## TiS2 (Fd-3m): reaching a set volume per atom by adjusting strain along [001] under uniaxial stress

The aim of this search is the strain along [001] under uniaxial stress that brings the volume per atom of TiS2 (Fd-3m) to 19.42 Å³ within 0.01 Å³. All runs use PET-MAD-S 1.6 in UPET 0.3.1. I have set up calculations at -2.4, -1.6, -0.8 and 0 % only. Settings between these values are not possible.

At -0.8 % I get 19.54 Å³. The value so far was too high. Since stretching a crystal usually gives it more volume, I moved to -2.4 %, on the side this points to, and obtained 19.42 Å³. With that, the target of 19.42 Å³ is met within the tolerance, after two runs in total.